This section looks for a degree of spin polarisation near the Fermi level of 76.96 % among 8 crystals that contain germanium, with a tolerance of 3.00 %. Calculations use r2SCAN in GPAW and are done one by one.

The table below lists the mean nearest-neighbour distance of each candidate from earlier calculations.

```
candidate   structure  mean nearest-neighbour distance (Å)
CdCo2Ge       Heusler                                2.582
CoCu2GeTe4      I-42m                                2.563
CrCo2Ge       Heusler                                2.466
MnCo2Ge       Heusler                                2.467
Co2ReGe       Heusler                                2.545
MnPtGe       P4_2/mmc                                2.597
ZnCo2Ge       Heusler                                2.463
Mn2AlCo4Ge     P4/mmm                                2.458
```

For crystals that contain germanium, a larger mean nearest-neighbour distance mostly goes with a lower degree of spin polarisation near the Fermi level. The choice of candidate follows this. A first calculation on MnPtGe gives 4.18 %. To bring the value up, a crystal with a smaller mean nearest-neighbour distance is chosen. This is MnCo2Ge (2.467 Å), which gives 82.81 %. The value is above the target, so we pick a larger mean nearest-neighbour distance. Co2ReGe has 2.545 Å and gives 75.67 %. This crystal is the one that was looked for.